Here we search for the biaxial strain in the (11-20) plane that gives Zn5CdTe5Se (P3m1) a minimum direct gap of 0.615 eV, to within 0.010 eV. The calculations are done with vdW-DF, using SIESTA. The crystal structures used here were relaxed beforehand with a different method, PBEsol. Before we look for an answer, keep in mind that calculations can only be run at a fixed set of settings, namely 0, +0.8, +1.6 and +2.4 %.

To start, we run the calculation at 0 %. It gives 0.693 eV. With +0.8 %, the next run gives 0.614 eV. We chose this setting because the first run, made at one end of the range, gave a value that was too high, which leaves only the settings on one side. This is close enough to the target of 0.615 eV, so the search ends after two runs.